Goal for Si2GeSn3N8 (Pm): find the biaxial strain in the (010) plane at which its band gap reaches 3.24 eV, within 0.02 eV. We calculate this with PBE0@PBE in GPAW 26.7.0. The structures used here were relaxed with PBE first. The available settings are limited to -1.6, -0.8, 0, +0.8 and +1.6 %, and the answer must be sought among these.

First run at 0 %: 3.13 eV. That is too low, and one run doesn't show which way to go, so we tried -0.8 % next. It gives 3.23 eV. Close enough to 3.24 eV, so we're done.